Which of 10 crystals of space group Amm2 has a density of states near the Fermi level of 0.40 states/eV per atom, within 0.03 states/eV per atom? We calculate the density of states near the Fermi level for one candidate at a time with AM05 in VASP 6.6.1. The calculations start from structures that had already been relaxed with PBEsol. The mean atomic mass needs no new calculation. The values for all candidates are these:

| candidate | mean atomic mass (u) |
|---|---|
| ScTaPt2 | 154.02 |
| Si7C | 26.08 |
| ScVPt2 | 121.51 |
| ScNbPt2 | 132.01 |
| CoRh | 80.92 |
| ScTiPt2 | 120.75 |
| TiTaSi4 | 56.86 |
| Al5Rh | 39.64 |
| LaNbCoAu | 121.93 |
| ZrTiSi4 | 41.91 |

Within crystals of space group Amm2, earlier results show the mean atomic masses and densities of states near the Fermi level mostly rising together, with a higher mean atomic mass usually meaning a higher density of states near the Fermi level. This is what guides our choice.

LaNbCoAu goes first, with a density of states near the Fermi level of 0.88 states/eV per atom.

To bring the result down, we choose CoRh, whose mean atomic mass is lower at 80.92 u. The calculation gives 1.45 states/eV per atom.

CoRh takes us further from the target, which the rule of thumb does not predict. The mean atomic mass alone does not decide the outcome, so the search goes on. To bring the result down, we choose Si7C, whose mean atomic mass is lower at 26.08 u. The calculation gives 0.10 states/eV per atom.

A straight line through the last two results puts the target at a mean atomic mass of about 38.27 u. Of the candidates left, Al5Rh comes nearest (39.64 u), and it gives 0.40 states/eV per atom.

Its value matches the target of 0.40 states/eV per atom within the tolerance, so this is the crystal the search was meant to find.